Goal: find which of 12 crystals of three elements has an effective electron mass of 4.36 mₑ, within 0.09 mₑ. We calculate the effective electron mass one candidate at a time with r2SCAN in GPAW.

The table below gives the band gap of each candidate, taken from earlier calculations.

| candidate | structure | band gap (eV) |
|---|---|---|
| Al2SbAs | P-4m2 | 1.077 |
| NbVO5 | C2/m | 1.354 |
| BePbS2 | P3m1 | 1.036 |
| ZnPbS2 | P-4m2 | 0.851 |
| Cs5KS6 | Amm2 | 1.881 |
| Li3NbS4 | P-43m | 3.130 |
| NaCO2 | P2_1/c | 3.804 |
| K3SbS4 | I-43m | 2.705 |
| Zn2CdTe3 | Cmc2_1 | 1.579 |
| K2GeBr6 | P2_1/c | 1.364 |
| CsAuO | Cmcm | 1.807 |
| WSnO4 | P2_13 | 3.836 |

Earlier work on crystals of three elements suggests a rule of thumb: where the band gap is larger, the effective electron mass is mostly larger too. We follow it here. The first run is ZnPbS2, giving 0.36 mₑ. That falls short. Trying a larger band gap with WSnO4 (3.836 eV) gives 4.34 mₑ. This is the crystal we were looking for, found after two runs.